# ScZnInO4 (R3m): finding the biaxial strain in the (11-20) plane that gives a target mean nearest-neighbour distance

Using PET-OMat-S in UPET 0.3.1, we searched for the biaxial strain in the (11-20) plane at which ScZnInO4 (R3m) has a mean nearest-neighbour distance of 2.0380 Å, within 0.0010 Å. Only -1.6, -0.8, 0, +0.8 and +1.6 % are available as settings for the runs.

The run at +1.6 % gives 2.0648 Å. The current result is too high. Because stretching a crystal usually moves its atoms apart, the search moved to +0.8 %, which gave 2.0596 Å. A straight line through the last two runs reaches the target at about -2.52 %. The nearest available setting is -1.6 %, which gives 2.0380 Å. This meets the target within the tolerance. The search required three runs.